The question addressed here is what biaxial strain in the (110) plane gives In4SbAs2P (P-42m) a volume per atom of 30.1 Å³, to within 0.1 Å³. Each step is a calculation with SevenNet-0, carried out in SevenNet. The available settings are limited to -3, -2, -1 and 0 %.

The search begins at 0 %, which yields 30.4 Å³. It is known that stretching a crystal usually gives it more volume. As the value at this point was too high, −2 % was chosen next and returned 29.9 Å³. Drawing a straight line through the last two results puts the target near −1.2 %. At −1 %, the nearest setting available, the value is 30.1 Å³. As this is close enough to the target of 30.1 Å³, no further runs were needed.